# Finding the biaxial strain in the (0001) plane that gives YAlInN3 (P3m1) the wanted mean nearest-neighbour distance

At which biaxial strain in the (0001) plane does the mean nearest-neighbour distance of YAlInN3 (P3m1) reach 2.2203 Å, within 0.0020 Å? We answer this with MACE-MPA-0 calculations in MACE. We can run the calculations only at -3, -2, -1 and 0 %.

At 0 %, the first calculation yields 2.2425 Å. With the value too high, we turn to −1 %, because stretching a crystal usually moves its atoms apart. This run gives 2.2320 Å.

A straight line through the last two points meets the target at roughly −2.1 %. At −2 %, the nearest setting, we get 2.2215 Å. That is within the tolerance, so no further runs are needed.

The table gives the full list of runs in the order in which they were made.

| strain (%) | mean nearest-neighbour distance (Å) |
|---|---|
| 0 | 2.2425 |
| −1 | 2.2320 |
| −2 | 2.2215 |